# Lattice parameter c of AuSn (NiAs type) as a function of share of Sn replaced by Si

The task is to find the share of Sn replaced by Si at which the lattice parameter c of AuSn (NiAs type) reaches 5.5893 Å, within 0.0005 Å. r2SCAN calculations in the unnamed plane-wave code provide the answer. The available runs cover 0, 4.17, 6.25 and 12.5 % and no settings in between.

The first run, at 0 %, gives 5.5950 Å. The search opens at the extreme end of the range, and the result there is too high. That leaves settings on one side only. We run 4.17 % next and obtain 5.5948 Å. The direction is right and the step too small. A run further on, at 12.5 %, yields 5.5858 Å. The straight line through the two latest runs hits the target at about 9.3 %. We take 6.25 %, the nearest setting, and obtain 5.5895 Å. That result meets the tolerance, and the search ends after four runs.